### Search for a target mean nearest-neighbour distance among crystals of space group Cm

The question considered is which of 11 crystals of space group Cm reaches a mean nearest-neighbour distance of 2.7676 Å, with a tolerance of 0.0300 Å. The mean nearest-neighbour distance is computed candidate by candidate, with PBE in VASP.

The mean atomic mass, known for all candidates, is given in the table below.

| candidate | mean atomic mass (u) |
|---|---|
| Al2Ga2InN5 | 37.8 |
| Sc4InB2N7 | 29.6 |
| GaIn2BiSb2 | 125.3 |
| ZrTaNbN3 | 67.9 |
| BaMgCl2F2 | 45.1 |
| Ba4Zn2BiSb3 | 125.4 |
| ZrTa2CN2 | 82.2 |
| GeSnO3 | 47.9 |
| Zn4CdO5 | 45.4 |
| Al2Ga2InAs2P3 | 55.1 |
| Al8SiGe2C3 | 30.4 |

For crystals of space group Cm, earlier results indicate that mean atomic mass and mean nearest-neighbour distance mostly rise together. Candidates with a higher mean atomic mass are therefore expected to have a larger mean nearest-neighbour distance.

The first calculation, for GeSnO3, yields 1.9077 Å. This result is too low. A crystal with a higher mean atomic mass is therefore next. This is GaIn2BiSb2, with a mean atomic mass of 125.3 u. It gives 2.7788 Å. This value lies within the tolerance, which identifies the crystal sought. The search stops after two runs.